The task is to find the pressure at which the lattice parameter a of Al2GaInN4 (P-42m) reaches 4.5355 Å, to within 0.0040 Å. Calculations with MACE-MPA-0+D3(BJ) in MACE 0.3.16 are used to answer it. The settings that can be calculated are 0, 2.5, 5 and 7.5 GPa. Values in between cannot be run.

The initial run was made at 0 GPa and gave 4.5468 Å. With the current result too high, the search moves to 2.5 GPa, because pressure usually shortens the lattice parameters. The new value is 4.5253 Å. Neither 0 GPa nor 2.5 GPa gives a result within tolerance, although the target of 4.5355 Å lies between them and no setting sits between the two. The closer of the pair is 2.5 GPa, with 4.5253 Å. Interpolating linearly gives an estimate of about 1.3 GPa.